For ZnTe (zinc blende), we look for the biaxial strain in the (111) plane that brings the density to 5.56 g/cm³, allowing a deviation of 0.01 g/cm³, and we do so by running PBEsol calculations in VASP. The calculations, however, can be carried out only at 0, +0.75, +1.5 and +2.25 %, so any answer has to come from among these settings.

We begin at 0 %, where the calculation yields 5.74 g/cm³. So far the result is too high. Physics tells us that stretching a crystal usually lowers its density, and following that hint we move to +0.75 %, where the value comes out at 5.68 g/cm³.

The straight line through the two most recent runs crosses the target at about +2.25 %. Taking the closest available setting, +2.25 %, we find 5.56 g/cm³. The result therefore lies close enough to the target of 5.56 g/cm³, and we stop after three runs.

For reference, the runs discussed above are gathered in the following table in the order in which they were made.

| strain (%) | density (g/cm³) |
|---|---|
| 0 | 5.74 |
| 0.75 | 5.68 |
| 2.25 | 5.56 |